Among 11 crystals that contain lithium, a crystal with a transverse speed of sound of 2.4 km/s within 0.1 km/s is sought. The transverse speed of sound is obtained for one candidate after another from LDA calculations in GPAW.

Values of the volume per atom from earlier calculations are available for all candidates and are tabulated below.

| candidate | structure | volume per atom (Å³) |
|---|---|---|
| Li2AlGaTe4 | I-4 | 28.365 |
| CsLiSe | P4/nmm | 26.559 |
| Li6H5F | C2/m | 7.729 |
| LiAlSe2 | R-3m | 17.877 |
| Na2LiY3S6 | C2/m | 20.513 |
| SrLiAs | P-6m2 | 22.692 |
| BaSr3Li4P4 | C2/m | 21.731 |
| NaLi2As | Heusler | 15.533 |
| Li2ZnSnS4 | I-42m | 20.035 |
| Li2Zn | P6/mmm | 13.944 |
| CaLiAs | P-6m2 | 20.191 |

Within crystals that contain lithium, earlier results show a lower transverse speed of sound for most of those with a larger volume per atom. This serves as a guide in choosing among the candidates.

1. The search begins with NaLi2As. Its transverse speed of sound is calculated as 3.2 km/s.
2. To lower the result, the next crystal has a larger volume per atom: Li2ZnSnS4, at 20.035 Å³. Its calculation gives 2.4 km/s.

This crystal meets the target of 2.4 km/s within the tolerance and is the one sought.